This search determines the biaxial strain in the (110) plane that gives GaCuS2 (I-42d) a mean nearest-neighbour distance of 2.2723 Å within 0.0020 Å. Each run is a PBEsol calculation in Quantum ESPRESSO 7.5. No runs can be made at settings other than -3.6, -2.4, -1.2 and 0 %.

The initial run is at −2.4 %. It gives 2.2464 Å. The next run uses −1.2 % and gives 2.2587 Å. It was chosen because the value so far is too low and stretching a crystal usually moves its atoms apart. A straight line through the last two runs reaches the target at about +0.1 %. The nearest available setting is 0 %, which gives 2.2722 Å. This meets the target within the tolerance. The search ends after three runs.

The table below lists all runs described above in the order they were performed.

```
strain (%)  mean nearest-neighbour distance (Å)
−2.4                                     2.2464
−1.2                                     2.2587
0                                        2.2722
```